Finding the biaxial strain in the (0001) plane at which Ti3AlC2 (P6_3/mmc) reaches a target volume per atom

Problem: for Ti3AlC2 (P6_3/mmc), which biaxial strain in the (0001) plane brings the volume per atom to 13.068 Å³ within 0.030 Å³? Each trial is a PET-OMat-S calculation in UPET 0.3.1. The search is restricted to -1.5, -0.75, 0, +0.75 and +1.5 %, since no other settings can be run.

We begin at -1.5 % and obtain 12.476 Å³. Because stretching a crystal usually gives it more volume, a result that is too low calls for 0 % next. It gives 12.773 Å³. By a straight line through the last two runs, the target lies at about +1.49 %. Running +1.5 %, the closest available, yields 13.070 Å³. The result meets the target 13.068 Å³ within the tolerance, so no further run is needed.

All runs described above appear in the table below, in the sequence in which they were carried out.

| strain (%) | volume per atom (Å³) |
|---|---|
| -1.5 | 12.476 |
| 0 | 12.773 |
| 1.5 | 13.070 |